For PtRh (R-3m), the shear strain between [0001] and [11-20] is varied until the mean nearest-neighbour distance is 2.762 Å within 0.002 Å. All runs use RPBE in SIESTA. The settings open to calculation are 0, +1.12, +2.25 and +3.38 %, and no others.

Starting at 0 % gives 2.775 Å. Because the first run, at the end of the range, already came out too high, the search moves to the remaining side and continues with +1.12 %: 2.762 Å. The result is within the tolerance, and the search stops.